The target is a density of 4.888 g/cm³ for MgZnCd2S4 (Pmmm), with a tolerance of 0.020 g/cm³, and the setting to be varied is the pressure. The calculations are done with r2SCAN in the unnamed code. For this question, the available settings are 0, 3, 6 and 9 GPa. Runs at any setting in between cannot be made.

At 6 GPa, the first run gives a value of 5.200 g/cm³.

So far the value is too high. Since pressure raises the density, the next setting should lie on the side that corrects this, and 0 GPa was chosen. It gave 4.888 g/cm³.

This result lies close enough to the target, so no further runs are needed.